The aim is to find, among 12 crystals that contain silicon, a crystal with a density of 5.747 g/cm³, allowing 0.100 g/cm³. Calculations with r2SCAN+D3(BJ)-ATM in the unnamed plane-wave code are done for one candidate after another.

The following table gives the mean atomic mass, already available for all candidates.

| candidate | mean atomic mass (u) |
|---|---|
| Si3SnO8 (Cmmm) | 27.58 |
| HfZn2SiO6 (R3) | 43.33 |
| MgZn2Si3N6 (P31m) | 26.95 |
| ZrHf2Si4SnO16 (Immm) | 38.97 |
| ZrTi2NbSi6Ge2 (C222) | 49.47 |
| Pt2Si (I4/mmm) | 139.41 |
| ZnSiO3 (R3c) | 28.29 |
| ZrTi2VSi4 (Pmmm) | 43.78 |
| SiSn (rock salt) | 73.40 |
| RuSi (P2_13) | 64.58 |
| Si3SnO8 (Immm) | 27.58 |
| YTaSi2O8 (I-4m2) | 37.83 |

Earlier results for crystals that contain silicon show that those with a higher mean atomic mass mostly have a higher density. This trend guides the choice among the candidates.

A first calculation on ZrHf2Si4SnO16 yields 6.430 g/cm³. Since the value is too high, we move to a crystal with a lower mean atomic mass, namely ZnSiO3 at 28.29 u. Its result is 5.644 g/cm³. As the value is too low, the next candidate should have a higher mean atomic mass. For YTaSi2O8, with 37.83 u, the calculation gives 5.735 g/cm³. That crystal meets the target within the tolerance, so the search concludes here, having taken three runs.